# Which of the films that contain magnesium has the electron affinity we need

The question was which of 17 films that contain magnesium has an electron affinity of 2.171 eV, to within 0.100 eV. I calculated the electron affinity for one candidate at a time with HSE06@PBE in GPAW 26.7.0. For the geometries, I used structures that had been relaxed with PBE beforehand.

The candidates' band gaps, from calculations done earlier, are set out in this table:

| candidate | crystal structure | film | band gap (eV) |
|---|---|---|---|
| MgCdSe2(10-10) | P6_3mc | 7.5 Å | 2.2 |
| BaMgC2O6(11-20) | R-3m | 10.2 Å | 5.8 |
| MgZn5O6(10-10) | P31m | 14.8 Å | 3.0 |
| MgZn2CdO4(11-20) | P3m1 | 6.7 Å | 2.8 |
| MgO(11-20) | P6_3/mmc | 5.3 Å | 4.5 |
| Mg2ZnCdO4(010) | Amm2 | 16.0 Å | 2.5 |
| MgSiN2(010) | Pna2_1 | 9.7 Å | 4.2 |
| MgS(001) | rock salt | 7.8 Å | 3.8 |
| MgCdTe2(11-20) | R3m | 9.3 Å | 2.5 |
| MgZn2O3(010) | Imm2 | 9.8 Å | 3.4 |
| MgBeO2(11-20) | P3m1 | 9.1 Å | 5.1 |
| MgZn2SeS2(100) | I-4m2 | 6.0 Å | 3.2 |
| MgZnTe2(110) | Pmc2_1 | 3.9 Å | 3.2 |
| Mg3Si3S2O7(001) | – | 7 Å, S at the surface | 2.9 |
| MgSn2O3(010) | P2_1/m | 6.0 Å | 2.4 |
| MgGeN2(11-20) | P3m1 | 6.5 Å | 2.1 |
| Mg2Zn3SnSe3S3(10-10) | P31m | 18.1 Å | 1.9 |

For films that contain magnesium, previous results suggest that where the band gap is larger, the electron affinity is mostly smaller. I let that guide the search.

I started with Mg2ZnCdO4(010), which came out at 4.523 eV.

Being above the target, this pointed towards a larger band gap, so I took MgBeO2(11-20) next, with a band gap of 5.1 eV, and got 1.644 eV.

Going by a straight line through the last two results, the target should lie at a band gap near 4.6 eV. I chose MgO(11-20) (4.5 eV), the closest of those not yet tried, and got 2.145 eV.

This crystal fits the target, so no further candidates needed checking.